The question is which of 10 crystals of space group R-3 that contain oxygen has a band gap of 2.41 eV, within 0.10 eV. The band gap is calculated for one candidate at a time with PBE in the unnamed plane-wave code.

The following table gives, for each candidate, the formation energy taken from earlier calculations.

| candidate | formation energy (eV/atom) |
|---|---|
| Al2O3 | -2.918 |
| MgGeO3 | -2.100 |
| TiCoO3 | -2.078 |
| Li2NbBiO6 | -1.857 |
| Li2TaPO6 | -2.289 |
| Li2TaSbO6 | -2.154 |
| Sc3InO6 | -2.998 |
| Li2TaAsO6 | -2.062 |
| Li2TaVO6 | -2.433 |
| Na2TaAsO6 | -1.979 |

For crystals of space group R-3 that contain oxygen, the band gap is mostly smaller where the formation energy is higher, according to earlier results. This relation informs the selection.

1. The first calculation concerns Li2TaAsO6. Its band gap comes out at 2.65 eV.
2. Because the result lies above the target, the choice falls on a crystal with a higher formation energy, namely Na2TaAsO6 (-1.979 eV/atom). The calculated value is 2.38 eV.

With this result inside the tolerance, the search identifies this crystal as the one sought.